Solving for share of Co replaced by Ru: the density of Co3Rh (P-6m2)

Which share of Co replaced by Ru yields a density of 9.9 g/cm³ (within 0.1 g/cm³) for Co3Rh (P-6m2)? We answer with SevenNet-0 calculations in SevenNet 0.13.0. Runs are possible at 0, 22.2, 55.6, 77.8 and 100 %, and at no other setting.

At 22.2 %, the first calculation yields 10.4 g/cm³. This exceeds the target, and one point cannot tell the direction. A second run at 55.6 % gives 11.1 g/cm³. That moves away from the target, so the next run is at 0 %, in the opposite direction, and yields 9.9 g/cm³. This matches the target 9.9 g/cm³ within the tolerance, so no further run is needed. The search uses three runs.